## Pressure required for a target band gap of Ba2HfTiO6 (P4/mmm)

The pressure is sought at which Ba2HfTiO6 (P4/mmm) has a band gap of 1.925 eV within 0.007 eV. Each run is a PBE calculation in Quantum ESPRESSO. Calculations are available only at 0, 2.5, 5, 7.5 and 10 GPa.

A first run at 0 GPa yields 1.789 eV. The first run used an extreme setting and gave a value that is too low, which leaves settings on one side only. The next is 5 GPa, giving 1.860 eV. By a straight line through the last two results, the target lies at about 9.6 GPa. Run at the nearest setting, 10 GPa: 1.923 eV. The result is within the tolerance, so the search stops here, after three runs.

Below, the same runs appear in the order in which they were carried out.

```
pressure (GPa),band gap (eV)
0,1.789
5,1.860
10,1.923
```